Out of 14 crystals of three elements, the goal is one with an effective hole mass of 2.41 mₑ, within 0.08 mₑ. Candidates are calculated one after another with optB88-vdW in SIESTA. Before these calculations, the structures had been relaxed with a different method, PBEsol. Earlier calculations give the following minimum direct gaps for the candidates:

```
candidate  structure  minimum direct gap (eV)
Al4As3P          R3m                     2.24
ZrSiC2           R3m                     1.01
LiNbO3          R-3c                     2.60
Sc3AlN4       I4/mmm                     0.38
ZnSiN2           R3m                     0.91
AlInS3          C2/m                     1.06
Zr3HfO8           P2                     4.36
HfTi3O8           P2                     2.79
HfZnO3           R3c                     3.82
Al2GaN3         P3m1                     3.14
Cd5Te4Se         R3m                     0.39
Rb4RuS4        P-43m                     0.39
AlInAs2         P3m1                     0.54
Sc6InN7         R-3m                     1.19
```

Among crystals of three elements, a larger minimum direct gap has mostly gone together with a larger effective hole mass in earlier results, and we can use that to pick candidates.

I started with LiNbO3, which gives 1.81 mₑ. We are below the target, so I chose HfZnO3, which has a larger minimum direct gap (3.82 eV). The calculation gives 2.44 mₑ. So this crystal is the one, found after two runs.